### Search among crystals that contain indium for a crystal with a set transverse speed of sound

The question addressed is which of 11 crystals that contain indium has a transverse speed of sound of 2.29 km/s, within 0.07 km/s. The transverse speed of sound is calculated one candidate at a time with r2SCAN in the unnamed code. Below, the candidates are listed together with their mean nearest-neighbour distance, known from earlier calculations.

```json
[
  {"candidate": "In5As2P3", "structure": "I-4m2", "mean nearest-neighbour distance (Å)": 2.581},
  {"candidate": "AlInAsP", "structure": "P3m1", "mean nearest-neighbour distance (Å)": 2.479},
  {"candidate": "In2Cu2SeS3", "structure": "C2", "mean nearest-neighbour distance (Å)": 2.368},
  {"candidate": "AlGa2InO6", "structure": "R3", "mean nearest-neighbour distance (Å)": 1.931},
  {"candidate": "ScAlIn2O6", "structure": "P-6m2", "mean nearest-neighbour distance (Å)": 2.001},
  {"candidate": "ScAlInBP4", "structure": "Cm", "mean nearest-neighbour distance (Å)": 2.224},
  {"candidate": "Y4In3Cu", "structure": "Im-3m", "mean nearest-neighbour distance (Å)": 3.207},
  {"candidate": "Ga3InAs4", "structure": "P-43m", "mean nearest-neighbour distance (Å)": 2.488},
  {"candidate": "Al2In2SbAs3", "structure": "Pm", "mean nearest-neighbour distance (Å)": 2.526},
  {"candidate": "Al5InP6", "structure": "P31m", "mean nearest-neighbour distance (Å)": 2.382},
  {"candidate": "AlGa2In3N6", "structure": "P3m1", "mean nearest-neighbour distance (Å)": 2.002}
]
```

The selection is guided by a trend seen in earlier results for crystals that contain indium: where the mean nearest-neighbour distance is larger, the transverse speed of sound is mostly lower. A first calculation was made for AlGa2InO6, giving 3.94 km/s. The last result lies above the target, which points to a crystal with a larger mean nearest-neighbour distance. In5As2P3, at 2.581 Å, produces 2.52 km/s. Since the result was too high, Y4In3Cu was chosen next for its larger mean nearest-neighbour distance of 3.207 Å. A value of 2.27 km/s was obtained. This is the crystal that was looked for, and no further candidates are examined. In total, three runs were required.